# Searching crystals of space group Pm-3m that contain nitrogen for a target bulk modulus

I ask which of 10 crystals of space group Pm-3m that contain nitrogen has a bulk modulus of 64 GPa, within 8 GPa, and calculate the bulk modulus one candidate at a time with PET-OMAD-S in UPET.

Earlier calculations give the mean nearest-neighbour distance for each candidate, as summarised below.

```json
[
  {"candidate": "Nb4C3N", "mean nearest-neighbour distance (Å)": 2.2167},
  {"candidate": "Zn3GaN", "mean nearest-neighbour distance (Å)": 2.2325},
  {"candidate": "GaCu3N", "mean nearest-neighbour distance (Å)": 2.1212},
  {"candidate": "Ti4CN3", "mean nearest-neighbour distance (Å)": 2.1113},
  {"candidate": "La3InN", "mean nearest-neighbour distance (Å)": 2.7590},
  {"candidate": "Al4PN3", "mean nearest-neighbour distance (Å)": 2.1858},
  {"candidate": "Ca3TlN", "mean nearest-neighbour distance (Å)": 2.6397},
  {"candidate": "Zr4C3N", "mean nearest-neighbour distance (Å)": 2.3186},
  {"candidate": "ScIn3N4", "mean nearest-neighbour distance (Å)": 2.3064},
  {"candidate": "Sc3HfN4", "mean nearest-neighbour distance (Å)": 2.2321}
]
```

Among crystals of space group Pm-3m that contain nitrogen, a larger mean nearest-neighbour distance has mostly gone with a lower bulk modulus in earlier results, and I rely on this to choose among the candidates.

For the first candidate, GaCu3N, the calculation gives 129 GPa. Since the value is too high, the next candidate should have a larger mean nearest-neighbour distance. I take Zr4C3N (2.3186 Å), which yields 221 GPa. Contrary to the rule of thumb, Zr4C3N lies further from the target, which shows that the mean nearest-neighbour distance alone does not decide the outcome. With the result above the target, I move to La3InN, whose mean nearest-neighbour distance of 2.7590 Å is larger. The calculation gives 66 GPa. The value agrees with 64 GPa within the tolerance, so this crystal is the answer to the search.